For HfRuB (P-62m), runs with LDA in SIESTA search for the share of Ru replaced by Co that brings the mean nearest-neighbour distance to 2.30 Å, within 0.01 Å. Runs are possible only at 0, 33.3, 66.7 and 100 %.

At 33.3 %, the first run gives 2.33 Å. One point cannot show which way lowers the value, so a second run is made at 0 %: 2.37 Å.

By a linear estimate, the target lies at about 58 %. Running at the nearest setting, 66.7 %, yields 2.30 Å. This falls within the tolerance, so the search for 2.30 Å ends with three runs.